# Search for the pressure at which HgCdTe2 (P-6m2) reaches a target Fermi velocity

At which pressure does the Fermi velocity of HgCdTe2 (P-6m2) reach 2.82 ×10⁵ m/s, within 0.02 ×10⁵ m/s? Calculations with PBE in Quantum ESPRESSO answer this. The settings open to calculation are 0, 0.5, 1 and 2 GPa, and no others.

A first run at 0 GPa yields 2.77 ×10⁵ m/s.

Because the first run, at the end of the range, already came out too low, the search moves to the remaining side and continues with 0.5 GPa: 2.82 ×10⁵ m/s. That is close enough to the target, so the search stops here.